This search covers 11 sheets that contain bismuth. The aim is an energy above the bulk of 0.93 J/m², within 0.02 J/m², calculated with PET-MAD-S 1.6+D3(BJ) in UPET 0.3.1, one crystal after another.

For each candidate, the mean nearest-neighbour distance is already known from earlier calculations. The table collects these values.

| candidate | form | mean nearest-neighbour distance (Å) |
|---|---|---|
| BiSbS2I2 | 2 layers | 2.74 |
| In2BiSbTe6 | single layer | 2.96 |
| Bi2TeSe2 | 2 layers | 2.93 |
| Bi4Te2Se3S | single layer | 2.92 |
| AgBiCl2O | 2 layers | 2.43 |
| Bi2S2O | 2 layers | 2.49 |
| ScBiSb2Te3Se3 | 2 layers | 2.81 |
| ScBi2SbTe6 | 2 layers | 2.97 |
| AgBiPCl | 3 layers | 2.67 |
| Bi2Te2Se | 2 layers | 3.01 |
| BiSb3Te5Se | single layer | 2.98 |

Within sheets that contain bismuth, earlier results show that a larger mean nearest-neighbour distance mostly means a lower energy above the bulk. The search relies on this rule for these crystals only.

We start with Bi2S2O and get 0.59 J/m². That is too low, so we move to a crystal with a smaller mean nearest-neighbour distance: AgBiCl2O, at 2.43 Å. It gives 0.92 J/m². This is the crystal we want, and the search ends.